This search runs through 8 oxygen vacancies in crystals that contain oxygen one by one. It stops at a defect formation energy of 7.29 eV, within 0.10 eV. All calculations use LDA in Quantum ESPRESSO.

Earlier calculations give the maximum shift of a host atom of each candidate:

```
candidate  crystal structure                                                                                defect  max. shift of a host atom (Å)
Hf3TiO8                I-42m                                             O vacancy (4-fold site), cell of 23 atoms                          0.221
Ta2O5                   Pbam                                             O vacancy (site 1 of 3), cell of 27 atoms                          0.257
ZrO2                P4_2/nmc                                                           O vacancy, cell of 23 atoms                          0.081
HfO2                P4_2/nmc                                                           O vacancy, cell of 23 atoms                          0.067
Mg3Zn5O8                Amm2                                             O vacancy (site 5 of 5), cell of 31 atoms                          0.264
Mg2ZnO3                P-3m1  O vacancy (next to 6 Mg), +1.2% biaxial strain in the (0001) plane, cell of 23 atoms                          0.016
Ga3InGeO8                 Cm                                             O vacancy (site 2 of 8), cell of 25 atoms                          0.248
TiIrRu2O8               Cmm2                                             O vacancy (site 3 of 4), cell of 23 atoms                          0.198
```

Earlier results cover oxygen vacancies in crystals that contain oxygen. In these, the defect formation energy is mostly lower where the maximum shift of a host atom is larger. The search uses this as a guide. The search starts with the O vacancy in ZrO2. The result is 6.47 eV. That is too low. The next candidate has a smaller maximum shift of a host atom: the O vacancy in Mg2ZnO3, at 0.016 Å. It gives 7.32 eV. The result matches 7.29 eV. This crystal is the answer.